# Screening formation energies of crystals of three elements

This entry looks for a formation energy of −2.1561 eV/atom, to within 0.0700 eV/atom, among 9 crystals of three elements, calculating one candidate at a time with SevenNet-0+D3(BJ) in SevenNet.

The table below collects the mean nearest-neighbour distance of each candidate, known from previous calculations.

\begin{tabular}{lrr}
\hline
candidate & structure & mean nearest-neighbour distance (Å) \\
\hline
NbBiO4 & P2/c & 2.006 \\
K2HgF4 & I4/mmm & 2.347 \\
Ga5As3P2 & R3m & 2.395 \\
GaInTe2 & R3m & 2.698 \\
Li3PSe4 & I-42m & 2.335 \\
Ga2TeSe & P-6m2 & 2.501 \\
MgCd5O6 & C2 & 2.115 \\
LaYO3 & P3m1 & 2.334 \\
ZnCd2S3 & Imm2 & 2.405 \\
\hline
\end{tabular}

For crystals of three elements, past results show a larger mean nearest-neighbour distance usually together with a higher formation energy. Candidates are picked accordingly.

MgCd5O6 is calculated first and gives −1.3144 eV/atom. Above target, so the next pick is NbBiO4, whose mean nearest-neighbour distance, 2.006 Å, is smaller. Result: −2.1335 eV/atom. Found it. This crystal meets the tolerance after two runs.